Screening sheets that contain gallium for a target interlayer binding energy

I search 8 sheets that contain gallium for an interlayer binding energy of 0.298 J/m², within 0.005 J/m², calculating each candidate in turn with PET-MAD-S 1.6+D3(BJ) in UPET 0.3.1.

From earlier calculations I already have the layer spacing for every candidate:

```
candidate                           form  layer spacing (Å)
GaInSeS              parallel, S over Se              8.740
GaS                  parallel, S over Ga              7.727
GaSe       turned 180°, Se over a hollow              7.979
Ga2TeSe    turned 180°, Se over a hollow              8.199
GaInS2      turned 180°, S over a hollow              7.897
GaInTe2          turned 180°, Te over Te              9.482
GaInSe2             parallel, Se over Se              8.922
GaSbSe2S             parallel, Se over S              9.935
```

The choice follows what earlier results show for sheets that contain gallium, namely that the interlayer binding energy tends to fall as the layer spacing rises.

For GaInSeS, the first candidate, the interlayer binding energy comes out as 0.166 J/m².

Since this falls short, the next candidate should have a smaller layer spacing. I choose GaS, at 7.727 Å, and get 0.299 J/m².

With this crystal the search is complete after two runs.